The density of AlPtMo6 (P-4m2) as a function of strain along [100] under uniaxial stress: search for the target value

Sought is the strain along [100] under uniaxial stress at which AlPtMo6 (P-4m2) has a density of 10.523 g/cm³, within 0.020 g/cm³. Calculations with SevenNet-0 in SevenNet are used. Only -3, -1.5, 0, +1.5 and +3 % are supported as settings for new runs.

A first run is made at 0 %, giving 10.612 g/cm³.

It is known that stretching a crystal usually lowers its density. With the current value too high, +1.5 % was therefore chosen next, and 10.530 g/cm³ was obtained. This is within the tolerance, and the search ends.